At what biaxial strain in the (0001) plane does the c-axis Drude plasma energy of Mg (hcp) reach 7.86 eV, to within 0.01 eV? Calculations with PBE+D3 in VASP 6.6.1 answer the question. The calculations can only be run at a fixed set of settings, however: 0, +0.5, +1 and +1.5 %.

At +1 %, the starting point, the result is 7.93 eV.

Too high, then. Since one result says nothing about the direction of change, a further run follows at +1.5 %, producing 7.86 eV. That settles it: +1.5 % gives 7.86 eV, close enough to 7.86 eV, after two runs.